## Screening crystals that contain antimony for a prescribed effective hole mass

Calculations with r2SCAN in the unnamed code are used to search 16 crystals that contain antimony for one with an effective hole mass of 0.271 mₑ, within 0.009 mₑ. Only one candidate is calculated at a time. The following values of the band gap are available from earlier calculations.

```
candidate            band gap (eV)
AlGaSbP (I-4m2)               0.71
Al2InSb3 (Cm)                 1.17
Al5GaIn2Sb4As4 (P1)           0.37
In4SbAsP2 (I-42m)             0.33
AlGaSbP (P3m1)                0.69
Al4SbAs3 (P-43m)              1.11
GaAlSb2 (Pmn2_1)              0.78
AlGa4Sb5 (I-4m2)              0.63
Al4SbAs3 (Cm)                 1.54
BaSr3Sb2O (I4mm)              1.15
Al2B4Sb2As3P (Cm)             0.74
AlGaSbP (Pmm2)                0.58
Al3SbAs2 (P3m1)               1.08
AlGa4Sb5 (R3m)                0.54
Zn3Al3SbAs2Se3 (Cm)           1.51
K2LiSbI6 (Fm-3m)              1.96
```

The selection is guided by earlier results for crystals that contain antimony, in which a larger band gap mostly accompanies a larger effective hole mass. The first candidate chosen is In4SbAsP2. Its effective hole mass is calculated as 0.073 mₑ. This is too low, so a crystal with a larger band gap is taken next: GaAlSb2, whose band gap is 0.78 eV. It gives 0.160 mₑ. A straight line through the last two results puts the target at a band gap of about 1.35 eV. Of the remaining candidates, Zn3Al3SbAs2Se3 comes nearest (1.51 eV), and it gives 0.266 mₑ. This crystal is therefore the one sought, and the search is ended.